Magnesium-doped crystals that contain selenium screened for a target gap between filled and empty levels

From a set of 8 magnesium-doped crystals that contain selenium, a crystal with a gap between filled and empty levels of 0.630 eV (tolerance 0.050 eV) is sought. The calculations are carried out with PBE in VASP 6.6.1, for one candidate at a time.

Earlier calculations provide the distance to the site's neighbours for every candidate, as given in the following table.

| candidate | crystal structure | defect | mean distance to neighbours (Å) |
|---|---|---|---|
| ZnSe | wurtzite | Mg-doped, cell of 36 atoms | 2.57 |
| NaTiCu3Se4 | P-43m | Mg-doped, cell of 36 atoms | 2.60 |
| Zn2SeS | P3m1 | Mg-doped, +3% biaxial strain in the (0001) plane, cell of 36 atoms | 2.54 |
| GaInSeS | – | Mg-doped, sheet, cell of 36 atoms | 2.57 |
| CdSe | wurtzite | Mg-doped, cell of 36 atoms | 2.61 |
| BiSbTe2Se | – | Mg-doped, sheet, cell of 20 atoms | 2.91 |
| Zn3CdSe4 | P-43m | Mg-doped, cell of 32 atoms | 2.57 |
| Cu2ZnSnSe4 | I-4 | Mg-doped, cell of 32 atoms | 2.59 |

In earlier results for magnesium-doped crystals that contain selenium, those with a larger distance to the site's neighbours have, for the most part, a smaller gap between filled and empty levels. The selection of candidates takes this into account.

The first candidate is Mg-doped Zn2SeS, whose gap between filled and empty levels comes out as 1.410 eV.

That is too high, so the next candidate has a larger distance to the site's neighbours: Mg-doped CdSe, at 2.61 Å. It gives 0.635 eV.

With this result inside the tolerance, the crystal sought has been found after two runs.